## ZnIn2O4 (spinel): finding the strain along [001] under uniaxial stress for a given transverse strain

Problem: at which strain along [001] under uniaxial stress does the transverse strain of ZnIn2O4 (spinel) reach −0.4 %, to within 0.1 %? This is answered by calculations with PBE in VASP. Calculations can only be run at the following settings: -2.4, -1.2, +1.2 and +2.4 %.

A first calculation at −1.2 % yields 0.4 %. So far the result is too high, and a crystal that is stretched in one direction usually shrinks across it. This points to +1.2 %, where we obtain −0.4 %. This falls within the tolerance, which ends the search.